At what biaxial strain in the (0001) plane is the volume per atom of ZnSiN2 (R3m) equal to 10.392 Å³, within 0.020 Å³? PBE+D3(BJ) calculations in VASP give the answer. Calculations can be done at -1.5, -0.75, 0, +0.75 and +1.5 % and at no other setting.

The search starts at 0 %, with a result of 10.513 Å³. The current value is too high. It is known that stretching a crystal usually gives it more volume. This points to -0.75 %, and the run there gives 10.395 Å³. This meets the target of 10.392 Å³ within the tolerance, and the search ends after two runs.